The maximum zone-centre phonon frequency without LO shift of Si (diamond) should reach 508.64 cm⁻¹ within 1.00 cm⁻¹. The pressure is varied to find the point. Method: PBEsol, program: VASP 6.6.1. Calculations can be done for 0, 1.5, 3, 4.5 and 6 GPa and for no other settings.

At 6 GPa, the first calculation gives 537.88 cm⁻¹. An extreme setting was used for the first run. The value it gave was too high. The search can only move one way from there. 3 GPa came next. It gave 523.76 cm⁻¹. Drawing a straight line through the two latest runs points to about −0.2 GPa. So the next run is at 0 GPa, which gives 508.33 cm⁻¹. The target was 508.64 cm⁻¹. This result is within the tolerance. No further runs are needed.

The table below gives every run described above, in order.

| pressure (GPa) | max. phonon at Γ, no LO shift (cm⁻¹) |
|---|---|
| 6 | 537.88 |
| 3 | 523.76 |
| 0 | 508.33 |